# Locating the share of Cd replaced by Hg at which CdS (rock salt) attains a target density of states near the Fermi level

We determine the share of Cd replaced by Hg at which the density of states near the Fermi level of CdS (rock salt) reaches 0.41 states/eV per atom within 0.01 states/eV per atom, using PBEsol calculations in Quantum ESPRESSO. Calculations are available only at the following settings: 25, 50, 75 and 100 %.

The search starts at 75 %, giving 0.32 states/eV per atom. The result is below the target. A single run does not indicate the direction, so 50 % is tested next, giving 0.24 states/eV per atom. The result moved further from the target, so the setting is reversed to 100 %, yielding 0.40 states/eV per atom. As this is within tolerance of the target value, no further runs are needed.